# Selecting by volume per atom from a set of crystals that contain tantalum

Problem: among 15 crystals that contain tantalum, find one with a volume per atom within 0.200 Å³ of 11.289 Å³. Method: RPBE, in Quantum ESPRESSO, calculating one candidate after another. To guide the search, we use the mean atomic mass of each candidate, which is already available:

| candidate | structure | mean atomic mass (u) |
|---|---|---|
| LuTaO4 | P-4m2 | 70.0 |
| TaNbN2 | P-6m2 | 75.5 |
| TaCo2Ru | P4/mmm | 100.0 |
| TaC | rock salt | 96.5 |
| TaNbN | P3m1 | 96.0 |
| TaVN | P3m1 | 82.0 |
| Ta4Ge3C | P-43m | 119.2 |
| TaNbP2 | P-6m2 | 84.0 |
| TaWMo2 | P2/m | 139.2 |
| TiTaAl5Co | P4/mmm | 52.8 |
| TaNbC2 | P-6m2 | 74.5 |
| Li2TaSbO6 | P4/m | 41.3 |
| TaNbP2 | Imm2 | 84.0 |
| Li2TaNbO6 | P4/m | 38.4 |
| TaNi2Ru | P4/mmm | 99.9 |

For crystals that contain tantalum, earlier results suggest that the volume per atom tends to be larger when the mean atomic mass is higher. We let this guide the search. For the first candidate, TaNbC2, we obtain a volume per atom of 11.755 Å³. The result is above the target. The next candidate should have a lower mean atomic mass, so we take LuTaO4 (70.0 u) and obtain 11.462 Å³. Since this crystal meets the target, the search is finished after two runs.